**Matching a wanted band gap within a set of crystals that contain indium**

Here we have 12 crystals that contain indium. We want one whose band gap is 2.30 eV, give or take 0.10 eV. The runs use HSE06 in VASP, one candidate at a time. We did not relax the structures again. They had been relaxed with PBE before.

The mean atomic mass is already known for every candidate. The table lists it.

| candidate | mean atomic mass (u) |
|---|---|
| AlInP2 (P3m1) | 50.9 |
| Cs2InCuBr6 (Fm-3m) | 92.4 |
| Y2GaInN4 (Cm) | 52.3 |
| GaIn3P4 (P-43m) | 67.3 |
| ScAl2InN4 (P-42m) | 33.7 |
| InGeBiTe4 (P2) | 129.5 |
| LaInCu2O4 (C2/m) | 55.6 |
| NaMn2InSe4 (I-42m) | 70.4 |
| GaInAsP (Pm) | 72.6 |
| InAu2Sb3 (P3m1) | 145.7 |
| AlIn3As4 (P-43m) | 83.9 |
| In2SbAs (P3m1) | 106.6 |

Earlier results for crystals that contain indium show a pattern. Those with a higher mean atomic mass mostly have a smaller band gap. We use this to choose the next candidate. First we calculate GaInAsP. Its band gap is 0.92 eV. The result is too low. A crystal with a lower mean atomic mass should help. We choose ScAl2InN4, at 33.7 u, and get 3.42 eV. Linear estimate puts the mean atomic mass at about 51.1 u, so AlInP2 (50.9 u) is next. It gives 2.23 eV. It is within the tolerance, so the search ends with this crystal.